## AlB2N3 (R32): adjusting pressure to reach a chosen lattice parameter a

Task for AlB2N3 (R32): tune the pressure until the lattice parameter a hits 4.6720 Å, within 0.0007 Å. All runs use r2SCAN+rVV10 in the unnamed code. The only settings we can calculate are 0, 0.5, 1 and 2 GPa.

At 0 GPa the calculation returns 4.6801 Å.

We know that pressure usually shortens the lattice parameters. With the value too high, the next setting is 0.5 GPa, and it returns 4.6761 Å.

Drawing a straight line through the last two points puts the target near 1.01 GPa. At 1 GPa, the nearest option, we obtain 4.6724 Å.

With 4.6724 Å at 1 GPa, the 4.6720 Å target is met after three runs.